**BiI (C2/m): choosing the strain along [100] under uniaxial stress to reach a target band gap**

The target is a band gap of 0.553 eV for BiI (C2/m), with a tolerance of 0.005 eV. We vary the strain along [100] under uniaxial stress and calculate each setting with LDA in GPAW. All structures used here were first relaxed with PBE+D3(BJ). Only the settings 0, +1, +2 and +3 % can be computed, and the search is restricted to these values.

We start at 0 % and obtain 0.443 eV. Since the first run, at the very edge of the range, fell short of the target, the search could only move one way. The run at +1 % followed and returned 0.485 eV.

Following a straight line through the last two runs leads to roughly +2.6 %. The closest available setting, +3 %, yields 0.551 eV. Since this is within the tolerance, we stop here.

For reference, every run is collected in the following table in the order it was carried out.

| strain (%) | band gap (eV) |
|---|---|
| 0 | 0.443 |
| 1 | 0.485 |
| 3 | 0.551 |